# Matching a set minimum direct gap among crystals of space group I-42m

Target: a minimum direct gap of 3.614 eV, within 0.200 eV, among 13 crystals of space group I-42m. Candidates are run one by one with HSE06 in VASP. The volume per atom of each candidate, known from earlier calculations:

| candidate | volume per atom (Å³) |
|---|---|
| GaAgHg2Te4 | 33.08 |
| GaCd2CuS4 | 22.17 |
| Li3VO4 | 10.55 |
| In4GeSb2Te | 33.99 |
| InCd2AgSe4 | 28.64 |
| AlCd2AgTe4 | 33.07 |
| Ga2CdGeAs4 | 24.07 |
| LiMg2GaS4 | 21.42 |
| InCd2AuSe4 | 28.32 |
| Mg2AlCuS4 | 20.54 |
| Li3PO4 | 9.60 |
| GaInAg2S4 | 23.14 |
| GaCd2AuS4 | 23.36 |

Guide for crystals of space group I-42m, from earlier results: a larger volume per atom mostly comes with a smaller minimum direct gap. The first candidate is Li3PO4. Its minimum direct gap comes out at 8.593 eV. That is too high, so a crystal with a larger volume per atom is next: Ga2CdGeAs4, at 24.07 Å³. It gives 0.815 eV. On a straight line through the last two points, the target lies near a volume per atom of 18.86 Å³. Mg2AlCuS4 (20.54 Å³) is nearest and yields 3.522 eV. The match to 3.614 eV identifies this crystal as the one sought. Three runs were made in all.